We want to find the share of Ru replaced by Pd at which AgIrRu2 (Pmmm) has a lattice parameter a of 2.7204 Å, to within 0.0020 Å. The calculations use PBE in VASP. Keep in mind that the runs are limited to 0, 6.25, 12.5 and 25 %.

At 25 %, the first result is 2.7501 Å.

We started at the edge of the range and landed too high. From here the search can only go one way, so we try 6.25 %. This gives 2.7247 Å.

Still short of the target, so we push on to 0 %, which gives 2.7148 Å.

The results for the neighbouring settings 0 % and 6.25 % bracket 2.7204 Å, but both fall outside the tolerance. The nearest is 6.25 %, at 2.7247 Å. If we interpolate in a straight line, the target sits at about 3.5 %.